We want the biaxial strain in the (001) plane at which Ba2HfTiO6 (Fm-3m) has a birefringence of -0.0200, give or take 0.0020. The runs below use r2SCAN in the unnamed plane-wave code. For this one, runs can be done at -3, -2, -1 and 0 % and nowhere in between.

The run at -1 % is the starting point, and it yields -0.0096. Too high, but a single run doesn't show the trend. A second run at 0 % gives 0.0000. The linear estimate through the last two runs is about -2.1 %. Running the nearest setting, -2 %, gives -0.0199. The result is within the tolerance around the target, which ends the search after three runs.